A search over strain along [001] under uniaxial stress for the wanted volume per atom of ZnCd5SeS5 (P2)

Here is the question. At which strain along [001] under uniaxial stress does the volume per atom of ZnCd5SeS5 (P2) reach 24.738 Å³, within 0.010 Å³? We answer it with r2SCAN calculations in VASP. There are runs at -3, -1.5, 0, +1.5 and +3 %. Those are the only settings we can use.

At 0 %, the first run gives 24.883 Å³. The value came out too high. What we know is that stretching a crystal usually gives it more volume. So -3 % is the sensible next step. It gives 24.735 Å³. That result falls inside the tolerance. The search ends here, with two runs in total. An interpolation between the runs puts exactly 24.738 Å³ at roughly -2.94 %.